Finding a target ionisation energy among films with (001) faces

The aim is to find, among 15 films with (001) faces, one with an ionisation energy of 7.293 eV, to within 0.200 eV. Candidates are calculated one after another with HSE06, using VASP 6.6.1. Before these calculations, the structures had been relaxed with r2SCAN. Here are the band gaps of all candidates, taken from earlier calculations.

| candidate | crystal structure | film | band gap (eV) |
|---|---|---|---|
| MgH2(001) | rutile | 4.5 Å | 4.1 |
| ThGeO4(001) | I4_1/a | 5.7 Å | 5.4 |
| NaSb(001) | P2_1/c | 16.4 Å | 1.3 |
| NaI(001) | rock salt | 12.8 Å | 4.8 |
| ScNbO4(001) | P2/c | 10.1 Å | 4.6 |
| Rb2CuBr2Cl2(001) | Cmce | 7.1 Å | 2.5 |
| PbS(001) | rock salt | 14.9 Å | 1.4 |
| GaInS3(001) | C2/m | 14.0 Å | 0.8 |
| Ta2CoO6(001) | P4_2/mnm | 4.5 Å | 2.7 |
| KTcO4(001) | I4_1/a | 12.6 Å | 4.8 |
| ZrO2(001) | P4_2/mnm | 8.1 Å | 4.6 |
| PtSbAs(001) | P2_13 | 6.2 Å | 0.6 |
| Cu2S(001) | P4_32_12 | 13.0 Å | 2.1 |
| Cd3Se2S(001) | Immm | 17.7 Å | 0.2 |
| CdO(001) | rock salt | 14.1 Å | 1.0 |

Among films with (001) faces, a larger band gap has mostly gone with a higher ionisation energy in earlier results. The search uses this to pick candidates.

For Ta2CoO6(001), the first candidate, the result is 8.803 eV. Too high, so a smaller band gap is wanted next. GaInS3(001), with 0.8 eV, gives 6.234 eV. From the last two results, a straight line meets the target at a band gap of roughly 1.6 eV. Among those left, PbS(001) is nearest with 1.4 eV, and its result is 4.649 eV. Against expectation, the result for PbS(001) is further off. So more than the band gap matters, and we keep searching. Since the value lies below the target, we take Rb2CuBr2Cl2(001), whose band gap is larger at 2.5 eV. Its result is 7.232 eV. Since this lies within the tolerance, the search ends with this crystal.